## Finding the share of Ba replaced by Sr that gives BaLiP (P6_3/mmc) a target mean nearest-neighbour distance

We want to find the share of Ba replaced by Sr at which BaLiP (P6_3/mmc) has a mean nearest-neighbour distance of 2.822 Å, to within 0.005 Å, using LDA in GPAW. Runs are only possible at the following settings: 0, 25, 50, 75 and 100 %.

The search begins at 100 %, where the value is 2.710 Å. The first run used the setting at the very end of the range, and its result came out too low. That leaves only the settings on one side of it, so the next run used 50 %, which gave 2.738 Å.

The change was in the right direction but not large enough, so the next run at 25 % goes further and gives 2.767 Å. The value changed the right way but fell short, so we push on to 0 %, which yields 2.819 Å. This meets the tolerance, and the search is finished.